# MgAu2F12 (P-4m2) and pressure: a step-by-step search for a wanted mean nearest-neighbour distance

The task is to find the pressure at which MgAu2F12 (P-4m2) has a mean nearest-neighbour distance of 1.9570 Å, give or take 0.0004 Å. We use PET-OMat-S+D3(BJ) in UPET and try one setting after another. Only 0, 0.5, 1, 1.5 and 2 GPa are available as settings for the runs, and any answer must be chosen from among them.

Our first calculation, at 0 GPa, yields 1.9649 Å. Because the current value is too high, we need to push it the other way. Here a basic physical fact helps: pressure usually brings the atoms closer together. Following it, we choose 0.5 GPa and obtain 1.9628 Å. A linear estimate from the last two runs points to roughly 1.88 GPa. The nearest setting we can use is 2 GPa, which gives 1.9569 Å. That result is close enough to the target, 1.9570 Å, and the search ends after three runs.